### Formation energy of SiO2 (P6_3/mmc) and the share of Si replaced by Sn required for a given value

The formation energy of SiO2 (P6_3/mmc) is to be brought to −2.5245 eV/atom, within 0.0800 eV/atom, by adjusting the share of Si replaced by Sn. Each run is a MACE-MPA-0 calculation in MACE 0.3.16. The settings open to calculation are restricted to 0, 25, 50, 75 and 100 %.

At 100 %, the starting point, the result is −1.3570 eV/atom. At the extreme setting used first, the value was too high. This leaves only the settings on one side to be tried. The run at 50 % gives −2.1271 eV/atom. Drawing a straight line through the two latest results gives roughly 24 %. The run is made at 25 %, the nearest available, and returns −2.4997 eV/atom. This falls within the tolerance of the target, so the search ends.

All runs are summarised in the table below, in chronological order.

| share replaced (%) | formation energy (eV/atom) |
|---|---|
| 100 | −1.3570 |
| 50 | −2.1271 |
| 25 | −2.4997 |